Search over 11 crystals that contain hafnium for a band gap of 5.0 eV, to within 0.2 eV. Calculations: PBE in CP2K, one crystal at a time.

From previous calculations, the mean nearest-neighbour distance of each candidate is as follows.

<table>
<tr><th>candidate</th><th>structure</th><th>mean nearest-neighbour distance (Å)</th></tr>
<tr><td>Hf3WO8</td><td>P1</td><td>2.06</td></tr>
<tr><td>HfTi2GeO8</td><td>Pm</td><td>1.85</td></tr>
<tr><td>Hf2WMoSi8</td><td>C222</td><td>2.54</td></tr>
<tr><td>ZrHfGe2O8</td><td>P2</td><td>1.94</td></tr>
<tr><td>ZrHfTiCN2</td><td>Amm2</td><td>2.22</td></tr>
<tr><td>BaMgZrHfO6</td><td>Pmmm</td><td>2.23</td></tr>
<tr><td>Hf3TiO8</td><td>P-4m2</td><td>2.02</td></tr>
<tr><td>SrHfO2F2</td><td>R3m</td><td>2.19</td></tr>
<tr><td>MgHfB2O6</td><td>R-3</td><td>1.54</td></tr>
<tr><td>HfTiCO</td><td>P4/mmm</td><td>2.21</td></tr>
<tr><td>ZrHfN2</td><td>R-3m</td><td>2.26</td></tr>
</table>

Earlier results for crystals that contain hafnium show that those with a larger mean nearest-neighbour distance mostly have a smaller band gap. Used this to choose the next candidate. For SrHfO2F2, taken first, the calculated band gap is 4.7 eV. Result below target. Next candidate Hf3WO8, whose mean nearest-neighbour distance of 2.06 Å is smaller. It gives 0.0 eV. Against the rule of thumb, Hf3WO8 ends up further from the target. Evidently the mean nearest-neighbour distance alone does not decide it. Continuing the search. Since the last result is too low, tried HfTi2GeO8 (a smaller mean nearest-neighbour distance, 1.85 Å) and got 2.8 eV. The value is too low, so the next pick has a smaller mean nearest-neighbour distance. MgHfB2O6, with 1.54 Å, gives 5.1 eV. Match found: this is the crystal that was looked for. Search closed.